We search 14 crystals of space group Pmm2 that contain nitrogen for a mean nearest-neighbour distance of 2.276 Å, within 0.020 Å, calculating one candidate at a time with LDA in VASP 6.6.1.

We already know the mean atomic mass of every candidate, so we list it here:

```
candidate   mean atomic mass (u)
Al2B2AsPN2                 26.19
Al2Ga2PN3                  33.30
AlGaAsN                    46.41
WMoSiN                     80.47
TaNbCN                     74.97
Sc2AlInN4                  35.97
TaNbN2                     75.47
Al3InN4                    31.47
InB3PN3                    27.53
RuWN2                      78.23
Al2In2PN3                  44.57
VWN2                       65.70
TaWSiN                    101.72
WMo3N2                     83.28
```

We lean on a trend from earlier results. In crystals of space group Pmm2 that contain nitrogen, the ones with a higher mean atomic mass mostly show a larger mean nearest-neighbour distance, and that tells us where to look.

1. We begin with AlGaAsN and get 2.076 Å.
2. Too low. We move to a higher mean atomic mass and take TaNbCN, whose mean atomic mass is 74.97 u. It gives 2.223 Å.
3. If we draw a straight line through the last two points, the target sits near a mean atomic mass of 85.27 u. The closest remaining candidate is WMo3N2, at 83.28 u, and it gives 2.071 Å.
4. That goes against the rule of thumb: WMo3N2 takes us away from the target. Clearly mean atomic mass isn't the whole story, so we continue. Since we're below the target, we try TaWSiN, with its higher mean atomic mass of 101.72 u. It gives 2.277 Å.

That is the one we want, so we stop the search after four runs.